# The band gap of films that contain nitrogen and the search for a wanted value

Which of 10 films that contain nitrogen has a band gap of 1.5 eV, within 0.1 eV? Calculations with HSE06 in VASP answer this, one candidate at a time.

The table below gives the mean nearest-neighbour distance of every candidate, taken from earlier calculations.

| candidate | crystal structure | film | mean nearest-neighbour distance (Å) |
|---|---|---|---|
| SiN2(001) | Pa-3 | 4.4 Å | 1.5760 |
| ScGaN2(10-10) | R-3m | 3.6 Å | 1.9590 |
| InAlN2(010) | Pna2_1 | 16.6 Å | 1.9272 |
| ScBN2(11-20) | P3m1 | 9.1 Å | 1.5995 |
| SiGeN2O(010) | Cc | 11.3 Å | 1.6768 |
| AlBN2(11-20) | R3m | 8.5 Å | 1.5893 |
| TaNO(100) | P2_1/c | 9.8 Å | 1.9764 |
| AlBPN(11-20) | P3m1 | 4.7 Å | 1.6785 |
| GaBN2(11-20) | P3m1 | 4.3 Å | 1.5781 |
| Mg3BN3(110) | P4/mmm | 10.9 Å | 1.7417 |

Earlier results for films that contain nitrogen show that those with a larger mean nearest-neighbour distance mostly have a smaller band gap. This guides the choice among the candidates. The search starts with ScBN2(11-20), and the result is 1.8 eV. The value is above the target, and the next candidate is therefore AlBPN(11-20), whose mean nearest-neighbour distance of 1.6785 Å is larger. Its result is 2.3 eV. The result for AlBPN(11-20) has moved away from the target, against the rule of thumb, so the mean nearest-neighbour distance cannot be all that counts. The search nevertheless goes on. Being too high, this points towards a larger mean nearest-neighbour distance. The candidate Mg3BN3(110), with a mean nearest-neighbour distance of 1.7417 Å, gives 1.5 eV. This is the crystal that was sought, and the search ends here.